At which pressure does the lattice parameter a of Co3NiSi8 (Pm-3m) reach 5.24 Å, within 0.01 Å? Calculations with PBEsol in GPAW 26.7.0 answer this. Calculations are available only at the following settings: 0, 4, 8, 12 and 16 GPa.

Starting at 0 GPa, the run gives 5.34 Å. The value so far is too high. Since pressure usually shortens the lattice parameters, the next run moves to 4 GPa, which gives 5.30 Å. The last step went the right way but not far enough, so 8 GPa comes next. It gives 5.27 Å. Drawing a straight line through the last two results puts the target near 12.0 GPa. At the nearest setting, 12 GPa, the result is 5.24 Å. That falls within the tolerance, which ends the search. It took four runs in total.